I ask at which biaxial strain in the (0001) plane the volume per atom of Zn2CdS3 (P3m1) reaches 21.3 Å³, within 0.1 Å³, and answer it with PBE calculations in VASP. I can only run calculations at the following settings: -2.4, -1.2, 0, +1.2 and +2.4 %.

Beginning with 0 %, I get 22.1 Å³.

Because stretching a crystal usually gives it more volume, a value that is too high tells me which side to search. I choose -2.4 % and obtain 21.3 Å³.

This is within the tolerance, so I stop here.